Problem: at which pressure does the band gap of Ga2In3BN6 (P3m1) reach 0.301 eV, within 0.007 eV? We answer this with PBE calculations in SIESTA 5.4.2. Calculations are available only at the following settings: 0, 2.5, 5 and 7.5 GPa.

A first calculation at 0 GPa returns 0.204 eV. Our first choice was an extreme setting, and it produced a value that is too low. Only one side of the range is left to search. Running 2.5 GPa gives 0.258 eV. A straight line through the last two runs reaches the target at about 4.5 GPa. The nearest available setting is 5 GPa, which gives 0.306 eV. The search ends at 5 GPa with 0.306 eV, after three runs.